Target lattice parameter c for TaWTe2Se2 (P3m1): a search over pressure

This workflow looks for the pressure that brings the lattice parameter c of TaWTe2Se2 (P3m1) to 13.109 Å, allowing a deviation of 0.050 Å, and answers the question with optB88-vdW calculations in CP2K. Calculations are limited to a fixed set of settings, namely 0, 2, 4 and 8 GPa.

A first calculation at 0 GPa yields 13.723 Å. It is known that pressure usually shortens the lattice parameters. With the value so far too high, the workflow continues on the side this indicates and calculates 4 GPa, which yields 13.110 Å. The result is within the tolerance, so the workflow accepts it and stops the search.